The search determines the pressure at which the elastic constant C13 of HfB2 (P6/mmm) reaches 129 GPa to within 1 GPa, using PET-OMAD-S calculations in UPET. Values exist only at 0, 2.5, 5 and 10 GPa, with no intermediate settings.

The search starts at 0 GPa, with 127 GPa. A value below the target at the outermost setting leaves settings on one side only. The next, 2.5 GPa, yields 133 GPa. The target of 129 GPa falls between the results of the neighbouring settings 0 GPa and 2.5 GPa, and the search ends without a setting that meets it. Linear interpolation suggests about 0.8 GPa. Of the two, 0 GPa is closer, with 127 GPa.